Which of 9 crystals with the rock-salt structure has an elastic constant C44 of 41 GPa, within 6 GPa? Candidates are calculated one at a time with LDA using the unnamed code.

Previously calculated values of the volume per atom are shown below. Each row is one candidate.

| candidate | volume per atom (Å³) |
|---|---|
| TiN | 9.07 |
| VN | 8.25 |
| VB | 9.32 |
| PbS | 24.95 |
| GeTe | 25.21 |
| ScN | 10.85 |
| CrN | 7.94 |
| GeS | 18.55 |
| GeSe | 20.99 |

For crystals with the rock-salt structure, earlier data link volume per atom and elastic constant C44 in opposite directions. A larger volume per atom mostly comes with a lower elastic constant C44. The search follows this link.

1. First, VN is calculated. It gives 144 GPa.
2. The last result is too high. A larger volume per atom should help, so GeSe (20.99 Å³) is calculated. It gives 34 GPa.
3. The linear estimate for the volume per atom is about 20.18 Å³. Of the remaining crystals, GeS is closest, at 18.55 Å³. The value is 38 GPa.

The result is within the tolerance of the target. This crystal is the answer, found after three runs.